Searching crystals of space group P1 for a target transverse speed of sound

Which of 12 crystals of space group P1 has a transverse speed of sound of 3.51 km/s, within 0.06 km/s? The transverse speed of sound is determined for one candidate at a time with MACE using MACE-MPA-0.

The table below lists the volume per atom of each candidate, taken from earlier calculations.

| candidate | volume per atom (Å³) |
|---|---|
| Si2GeSn3O12 | 16.14 |
| Ta4Nb2CN2 | 13.80 |
| TiSi2GeN4O2 | 13.49 |
| Mg3ZnCd2O6 | 13.71 |
| TaNbSb2O10 | 12.31 |
| In6Sb2As2PN | 27.97 |
| ZrHfV2S8 | 18.10 |
| Si3SnO8 | 19.24 |
| KNaLi6Pb2O8 | 12.58 |
| Y5In3O12 | 13.78 |
| Co3Cu2Ag2Rh | 13.51 |
| Sc2TaNbO8 | 12.12 |

Earlier results for crystals of space group P1 show that those with a larger volume per atom mostly have a lower transverse speed of sound, and this trend guided the choice of candidates. Calculated first, Ta4Nb2CN2 has a transverse speed of sound of 2.90 km/s. As the result falls short of the target, the search turns to a crystal with a smaller volume per atom, namely TaNbSb2O10 (12.31 Å³), and obtains 3.36 km/s. The value lies below the target, which points to a candidate whose volume per atom is smaller. For Sc2TaNbO8, with 12.12 Å³, the result is 3.52 km/s. The crystal thus satisfies the requirement, and the search concluded after three runs.